This section describes a search over 10 crystals of three elements. The target is a transverse speed of sound of 1.550 km/s, with a tolerance of 0.100 km/s, and each transverse speed of sound is computed with SevenNet-0 in SevenNet 0.13.0, one candidate at a time.

The candidates and their mean nearest-neighbour distance, as known from earlier calculations, are these:

```
candidate,mean nearest-neighbour distance (Å)
Li6Hf2Se7 (C2/c),2.5991
MgSiO3 (R-3),1.8272
CsCdCl3 (cubic perovskite),2.8919
ThRu2Ge2 (I4/mmm),2.6305
Cu5Au5Sn2 (P2_1),2.7172
YTlO3 (R32),2.2566
TiGa3N4 (Pm-3m),2.1399
ZnCd3Te4 (P-43m),2.7649
ScTaO4 (C2/m),1.9510
GeSnN2 (P2_1/c),1.9273
```

In crystals of three elements, as earlier results show, the transverse speed of sound mostly decreases as the mean nearest-neighbour distance becomes larger. This served as our guide in the search.

The first candidate is YTlO3, and its transverse speed of sound comes out as 2.212 km/s. Since the value is too high, the next choice is Li6Hf2Se7, with a larger mean nearest-neighbour distance of 2.5991 Å. Its result is 2.026 km/s. The result is above the target. We therefore pick Cu5Au5Sn2, whose mean nearest-neighbour distance is larger at 2.7172 Å, and obtain 0.860 km/s. The next candidate is chosen with a straight line through the last two results, which meets the target at a mean nearest-neighbour distance of about 2.6473 Å. This is closest to ThRu2Ge2 (2.6305 Å), which gives 1.738 km/s. After four runs, the search ends without a match. The results so far and the rule that guided the search both point to a wanted crystal with a mean nearest-neighbour distance between 2.6305 Å and 2.7172 Å, but none of the candidates not yet tried falls in that range. The closest result was that of ThRu2Ge2, at 1.738 km/s.